We seek the strain along [010] under uniaxial stress at which SiO2 (Pna2_1) has a volume per atom of 15.71 Å³ (tolerance 0.03 Å³). The volume per atom is calculated with PET-OMat-S, using UPET 0.3.1. Calculations can only be run at the following settings: 0, +1.2, +2.4 and +3.6 %.

Starting at 0 %, the calculation gives 15.52 Å³.

The value so far is too low. Since stretching a crystal usually gives it more volume, the next setting to try is +1.2 %, which gives 15.71 Å³. The result agrees with the target of 15.71 Å³ within the tolerance, so no further runs are needed.